Calculations with PBE+U in VASP are run on 12 crystals that contain oxygen, one after the other, until one has a volume per atom of 10.7 Å³ within 0.2 Å³.

The mean atomic mass of each candidate is already known. It is listed below.

```
candidate    structure  mean atomic mass (u)
Li2MnOF3          C2/m                    20
Sr2VPO6         I4/mmm                    35
MnPbO4          P2_1/c                    54
LiCoSbO4          Imma                    36
Ba2V2MnO9         P2_1                    41
Mn6CoSbO12          P1                    35
Mn3Fe2O8          Cmce                    31
Mn2Cr2Bi2O9       Pbam                    52
Sr3CoRuO6         C2/c                    47
V2Fe7Pb4O17         P1                    53
VCo6PO12            P1                    31
Na13Ni2AgO9         P3                    27
```

Earlier data on crystals that contain oxygen show a trend. A higher mean atomic mass mostly comes with a larger volume per atom.

Na13Ni2AgO9 is calculated first. The volume per atom is 14.5 Å³.

To bring the value down, a crystal with a lower mean atomic mass is chosen. This is Li2MnOF3 (20 u), which gives 10.7 Å³.

This is the crystal sought. The search ends after two runs.